The biaxial strain in the (001) plane is sought at which the volume per atom of MnHgTe2 (P-4m2) comes to 34.520 Å³, to within 0.040 Å³. Runs use MACE-MPA-0 with MACE. The answer is limited to the computed settings, which are -1.5, -0.75, 0, +0.75 and +1.5 %.

Starting at 0 %, the run gives 34.803 Å³. The current result is too high, and stretching a crystal usually gives it more volume. The search therefore moves to -0.75 %. This gives 34.606 Å³. Right direction, not far enough: the next run is at -1.5 %, giving 34.410 Å³. The target of 34.520 Å³ lies between the results for -1.5 % and -0.75 %, which are neighbouring settings, but neither result is within the tolerance. The closest is -0.75 %, with 34.606 Å³. A straight line between the two results reaches the target at about -1.08 %.